We have 12 crystals that contain strontium. We want one with a mean nearest-neighbour distance of 2.1365 Å, give or take 0.0100 Å. Each candidate is calculated separately with SevenNet-l3i5 in SevenNet. Before any run, we have the mean atomic mass of each candidate. It is listed below.

| candidate | mean atomic mass (u) |
|---|---|
| BaSr2Zr2Nb2O12 (R3m) | 45.9 |
| Sr2TiNbO6 (I4/m) | 41.2 |
| BaSrSeO (P4/mmm) | 80.0 |
| Sr2Nb2O7 (Cmc2_1) | 43.0 |
| BaSrTbTaO6 (F-43m) | 66.1 |
| Sr2IrO4 (I4/mmm) | 61.6 |
| Sr4NbBiO8 (C2/m) | 55.7 |
| SrCaIr2O6 (Amm2) | 60.8 |
| Sr4MgCdSi4O14 (P-4) | 34.3 |
| Sr3Fe2NiO6 (P4/mmm) | 44.1 |
| SrCaPb2O6 (P4/mmm) | 63.8 |
| Ba3SrTa2O9 (P-3m1) | 67.0 |

Among crystals that contain strontium, earlier results link the two properties. A higher mean atomic mass mostly comes with a larger mean nearest-neighbour distance. That guides the next choice.

We start with BaSr2Zr2Nb2O12. The result is 2.1481 Å. The result is too high, so the next mean atomic mass should be lower. Sr3Fe2NiO6 has 44.1 u. It gives 2.1825 Å. The result for Sr3Fe2NiO6 moved away from the target. That goes against the rule of thumb. So the mean atomic mass is not all that matters. Since the value is too high, we try Sr2TiNbO6, which has a lower mean atomic mass (41.2 u). It gives 2.1361 Å. This is close enough to 2.1365 Å. So this crystal is the one we wanted.